### Screening crystals that contain selenium for a chosen maximum zone-centre phonon frequency without LO shift

I look among 11 crystals that contain selenium for one with a maximum zone-centre phonon frequency without LO shift of 319 cm⁻¹, to within 7 cm⁻¹. Each candidate is calculated in turn with revPBE in SIESTA. For all candidates the mean atomic mass is known beforehand, as listed here:

\begin{tabular}{lr}
\hline
candidate & mean atomic mass (u) \\
\hline
Pb2SeS (P3m1) & 131.36 \\
Cu2TeSe (P-6m2) & 83.42 \\
Mg2SeS (Pmn2\_1) & 39.91 \\
CdHgSeS (Pmm2) & 106.01 \\
Pb2SeS (Pmm2) & 131.36 \\
Cd2SeS (Pmn2\_1) & 83.96 \\
CdPbSe2 (R-3m) & 119.39 \\
Zn2SeS (Pmn2\_1) & 60.45 \\
CaCdSeS (Pmm2) & 65.88 \\
CdHgSeS (R3m) & 106.01 \\
CdSnSeS (Pmm2) & 85.54 \\
\hline
\end{tabular}

In earlier results for crystals that contain selenium, mean atomic masses and maximum zone-centre phonon frequencies without LO shift mostly move in opposite directions, a higher mean atomic mass with a lower maximum zone-centre phonon frequency without LO shift. That guides which candidate I try.

For Cu2TeSe, the first candidate, the maximum zone-centre phonon frequency without LO shift is 156 cm⁻¹.

That is below the target. I move to a lower mean atomic mass and take Mg2SeS (39.91 u), which gives 333 cm⁻¹.

Since the value is too high, I pick Zn2SeS, whose mean atomic mass is higher at 60.45 u. Result: 290 cm⁻¹.

Stopping the search. The rule I followed, together with the results so far, points to a mean atomic mass between 39.91 u and 60.45 u for the crystal I am after. I have no untried candidate in that window. Of everything I computed, Mg2SeS came closest, at 333 cm⁻¹.